Selecting a crystal with a prescribed substitution energy from bismuth-doped crystals

This section searches 12 bismuth-doped crystals for a substitution energy of 0.92 eV, with a tolerance of 0.20 eV. Each candidate is calculated in turn with PBEsol using VASP 6.6.1. The table below lists the change in volume per atom of every candidate, taken from earlier calculations.

```
candidate	crystal structure	defect	change in volume (%)
NiSi2	fluorite	Bi-doped, cell of 24 atoms	5.9
Si9Ge	I-4	Bi-doped, cell of 40 atoms	1.4
BeTe	wurtzite	Bi-doped, cell of 36 atoms	0.2
Cu4SeO	P-43m	Bi-doped, cell of 24 atoms	-0.2
Si3Ge3N8	Imm2	Bi-doped, cell of 28 atoms	5.6
Zn2TeSe	P-4m2	Bi-doped, cell of 32 atoms	0.4
WMoN2	Pmm2	Bi-doped, cell of 32 atoms	4.3
Si5GeSn2	R3m	Bi-doped, cell of 32 atoms	2.4
Cs3Sb2Cl9	P321	Bi-doped, cell of 28 atoms	0.9
MgTiB2O6	R-3	Bi-doped, cell of 40 atoms	4.4
InAgSeS	R3m	Bi-doped, cell of 28 atoms	2.9
Mg2ZnO3	P-3m1	Bi-doped, cell of 24 atoms	8.8
```

Within bismuth-doped crystals, earlier results link a larger change in volume per atom to a higher substitution energy in most cases. The candidates are chosen accordingly.

1. The search starts with Bi-doped Cs3Sb2Cl9, whose substitution energy comes out as −0.36 eV.
2. Too low a value calls for a larger change in volume per atom, so Bi-doped InAgSeS (2.9 %) follows. It gives 1.62 eV.
3. A linear estimate from the last two results puts the target near a change in volume per atom of 2.2 %. The nearest remaining candidate is Bi-doped Si5GeSn2 (2.4 %), which yields 0.95 eV.

The crystal therefore meets the requirement, and no further candidate is examined.